The question was at which biaxial strain in the (11-20) plane the Fermi velocity of MnBi (NiAs type) reached 5.3 ×10⁵ m/s, within 0.1 ×10⁵ m/s. We answered it with revTPSS calculations in VASP. We did not relax the structures here. That had been done earlier with LDA. The answer had to come from runs at -2.25, -1.5, -0.75 and 0 %. Those were the only settings allowed.

The first run was at 0 %. It gave 5.7 ×10⁵ m/s.

The first run sat at the edge of the available settings, and its value came out too high. That left one side to search. -1.5 % came next and gave 5.5 ×10⁵ m/s.

The last step went the right way but not far enough. The next run was at -2.25 %. It gave 5.3 ×10⁵ m/s.

That met the tolerance. The search was over after three runs.